**Screening of crystals that contain mercury for a chosen shear modulus**

This section looks among 8 crystals that contain mercury for one whose shear modulus lies within 1 GPa of 52 GPa. Each candidate was calculated in turn with PET-OMat-S in UPET 0.3.1. The mean nearest-neighbour distance of each candidate is known from earlier calculations and is listed in the following table.

```
candidate,structure,mean nearest-neighbour distance (Å)
CdHg5Te6,C2,2.744
Cd3HgSe2S2,Pmm2,2.613
Hg5Te2S3,I-4m2,2.694
NaSc3HgSb2As2,Cmm2,2.750
Co3NiCu3Hg,P-6m2,2.514
MnHgTe2,P-4m2,2.774
Cd2HgTe2S,P3m1,2.723
Zn5Hg2Te6S,R3m,2.652
```

For crystals that contain mercury, earlier results indicate that the shear modulus is mostly lower where the mean nearest-neighbour distance is larger. I chose the candidates accordingly.

A first calculation for NaSc3HgSb2As2 gave 11 GPa.

The value was too low. Co3NiCu3Hg has a smaller mean nearest-neighbour distance (2.514 Å) and gave 52 GPa.

The calculation for Co3NiCu3Hg gave 52 GPa, which meets the target of 52 GPa.